## Which pressure gives AlInAs2 (P-4m2) the basal-plane lattice thermal conductivity at 300 K we want?

Using PBEsol in VASP, I look for the pressure at which the basal-plane lattice thermal conductivity at 300 K of AlInAs2 (P-4m2) equals 21.45 W/(m K), within 0.07 W/(m K). For this exercise, runs are possible at 0, 0.5, 1 and 2 GPa only.

The first calculation is at 0 GPa. It gives 21.66 W/(m K). Too high on the first run, at a setting that cannot be pushed further: so the remaining candidates all lie on one side. The next run uses 0.5 GPa and gives 21.47 W/(m K). That is close enough to 21.45 W/(m K), and the search ends.